## Searching among crystals of space group Cm for a prescribed formation energy

Which of 11 crystals of space group Cm attains a formation energy of −1.9979 eV/atom, within a tolerance of 0.0700 eV/atom? Candidates are calculated in turn, at the PBEsol level in VASP. The table below gives the mean atomic mass of each candidate, which is known in advance.

\begin{tabular}{lr}
\hline
candidate & mean atomic mass (u) \\
\hline
NbV3N5 & 35.1 \\
YSc4AlN6 & 31.6 \\
Y3Sc3AlN7 & 37.6 \\
Mg3Zn2CdO6 & 34.3 \\
Mg3ZnO4 & 25.3 \\
Y3Sc4N7 & 38.9 \\
Sn3Pb3TeSe2S3 & 113.3 \\
CsLiMoO4 & 42.8 \\
Mg4In8SbAs3 & 85.1 \\
FeCuSO & 41.9 \\
ZnHg3Te2Se2 & 135.0 \\
\hline
\end{tabular}

The choice is guided by earlier results for crystals of space group Cm, in which the formation energy is mostly higher where the mean atomic mass is higher.

1. The first candidate is Y3Sc3AlN7, whose formation energy comes out at −1.7869 eV/atom.
2. The next candidate, Mg3ZnO4, has a lower mean atomic mass, namely 25.3 u, since the last result was too high. Its value is −2.4291 eV/atom.
3. On a linear estimate from the last two results, the target corresponds to a mean atomic mass of roughly 33.6 u. The closest remaining candidate is Mg3Zn2CdO6, at 34.3 u, which yields −2.0132 eV/atom.

This is the crystal that was sought, and the search ends after three runs.